## On the biaxial strain in the (001) plane at which Mg2GeSnN4 (Pc) attains a set volume per atom

At which biaxial strain in the (001) plane does the volume per atom of Mg2GeSnN4 (Pc) come to 13.37 Å³, within 0.03 Å³? Calculations with PET-OMat-S, run in UPET, are used to answer this. Calculations are possible at -1, 0, +1 and +2 % and at no other setting.

A first run at 0 % gives 13.18 Å³. The value so far is too low. Since stretching a crystal usually gives it more volume, +2 % was run next. It gave 13.54 Å³. The last two runs, joined by a straight line, point to about +1.1 %. At +1 %, the nearest available, 13.36 Å³ is obtained. This result lies within the tolerance, so no further runs are needed. Total: three runs.

All runs described above are listed below in the order in which they were made.

```
strain (%)  volume per atom (Å³)
0                          13.18
2                          13.54
1                          13.36
```